# Strain along the line at right angles to a shortest lattice vector under uniaxial stress required for a target electron affinity in GaS (single layer)

At which strain along the line at right angles to a shortest lattice vector under uniaxial stress does the electron affinity of GaS (single layer) come to 3.912 eV, within 0.007 eV? Calculations with PBE in GPAW answer this. Runs are possible at -0.5, 0, +0.5 and +1 % and at no other setting.

The search begins at 0 %. The result is 3.931 eV. This is too high, and one run alone does not show which way to go, so a second run is made at -0.5 %. It gives 3.898 eV. The search ends without a setting inside the tolerance. Settings -0.5 % and 0 % are neighbours, and their results bracket 3.912 eV without either falling within range. Of the two, -0.5 % comes closest with 3.898 eV. Interpolating linearly between them puts the target at about -0.29 %.